### Worked exercise: searching crystals of space group P3m1 for a given transverse speed of sound

Our target is a transverse speed of sound of 2.960 km/s, with a tolerance of 0.100 km/s. The candidates are 10 crystals of space group P3m1. We compute their transverse speeds of sound one by one with SevenNet-l3i5 in SevenNet. Earlier calculations provide one number per candidate, the mean nearest-neighbour distance. The table shows them.

```
candidate    mean nearest-neighbour distance (Å)
Si3Pb4C                                   2.5063
Cd4TeSe3                                  2.7082
Al2Ga4As3P3                               2.4162
AlB2As3                                   2.1474
Nb2GeC                                    2.1446
Mg4TeSeS2                                 2.5288
YScInN3                                   2.3451
BaTiSe3                                   2.7607
TaMoAsC                                   2.3061
YScAlN3                                   2.2107
```

For crystals of space group P3m1, earlier results link the mean nearest-neighbour distance to the transverse speed of sound. A larger mean nearest-neighbour distance mostly comes with a lower transverse speed of sound. The search follows this trend. The first candidate is YScInN3. Its transverse speed of sound comes out as 3.804 km/s. The result exceeds the target. The next candidate should have a larger mean nearest-neighbour distance. We take Mg4TeSeS2, whose mean nearest-neighbour distance is 2.5288 Å, and obtain 2.479 km/s. The linear estimate gives a mean nearest-neighbour distance of 2.4621 Å. The best match left is Si3Pb4C, at 2.5063 Å. The calculation gives 1.330 km/s. The result for Si3Pb4C moved away from the target. This goes against the rule of thumb. Clearly the mean nearest-neighbour distance is not all that counts. We continue the search. We are below the target. We therefore move to a smaller mean nearest-neighbour distance. The candidate Al2Ga4As3P3 has 2.4162 Å and gives 2.866 km/s. That is close enough to 2.960 km/s. This crystal is our answer.